Of 11 crystals of three elements, the one whose band gap equals 3.63 eV to within 0.10 eV is to be identified. Calculations are done singly, with PBEsol+D3(BJ) using GPAW. The crystal structures were relaxed beforehand with PBE.

The mean atomic mass is already known for every candidate and is listed below.

| candidate | mean atomic mass (u) |
|---|---|
| GaIn3As4 (Amm2) | 89.23 |
| GaAlN2 (Cm) | 31.18 |
| GaIn2As3 (P3m1) | 87.35 |
| GaInAs2 (Pmc2_1) | 83.60 |
| AlGaO3 (R3c) | 28.94 |
| Ag2IBr (P4/nmm) | 105.64 |
| Ag2ICl (R-3m) | 94.52 |
| Mg2In2O5 (C2/m) | 39.80 |
| GaIn3Sb4 (Cm) | 112.65 |
| Mg2B2O5 (P-1) | 16.69 |
| Cd2AsI (P3m1) | 106.66 |

For crystals of three elements, previous results indicate that the band gap is mostly smaller when the mean atomic mass is higher. This is used to order the candidates.

1. The first calculation, for Mg2B2O5, yielded 4.93 eV.
2. The value lies above the target. The next calculation was for Mg2In2O5, which has a higher mean atomic mass (39.80 u), and the result was 1.60 eV.
3. Drawing a straight line through the previous two results pointed to a mean atomic mass of about 25.71 u. Among those left, AlGaO3 (28.94 u) was closest. Its result was 3.57 eV.

This identifies the crystal in question, and no further candidates were examined.